# The strain along [001] under uniaxial stress that gives W3Mo5N8 (C2/m) a chosen volume per atom

The search varies the strain along [001] under uniaxial stress until the volume per atom of W3Mo5N8 (C2/m) matches 9.79 Å³ within 0.01 Å³, using PBEsol in the unnamed plane-wave code. Runs are possible at -2, -1, 0, +1 and +2 % only.

The search begins at 0 %, which yields 9.84 Å³. So far the result is too high, and stretching a crystal usually gives it more volume. The next run therefore uses -2 % and yields 9.74 Å³. A straight line through the two latest results meets the target near -1.0 %. The closest available setting is -1 %, which gives 9.79 Å³. This meets the target of 9.79 Å³ within the tolerance, so no further run follows.